A series of PBEsol calculations with SIESTA was used to identify the pressure at which the band gap of RuP2 (Pnnm) comes to 0.429 eV, within 0.004 eV. Calculations are available only at the following settings: 0, 4, 8 and 12 GPa.

The search started at 0 GPa with a result of 0.460 eV. Since the initial calculation was performed at the extreme setting and already exceeded the target, the search could continue in one direction only. The setting 8 GPa was examined next and yielded 0.406 eV.

A linear estimate from the last two results places the target near 4.6 GPa. At the closest available setting, 4 GPa, we obtain 0.432 eV. The result is within the tolerance, so no further runs were required.